The aim is a density of 5.046 g/cm³ for SiGeO4 (I4_1md), within 0.020 g/cm³, and the biaxial strain in the (001) plane needed for it is determined by calculation (PBEsol+D3(BJ), VASP). Only the settings -3, -1.5, 0, +1.5 and +3 % are available for the runs.

A first run was made at +1.5 %, giving 5.170 g/cm³.

The value obtained so far is too high. Since stretching a crystal usually lowers its density, the next run is made with +3 %, which gives 5.058 g/cm³. As the target is reached within the tolerance, the search is stopped. Two runs were made in all.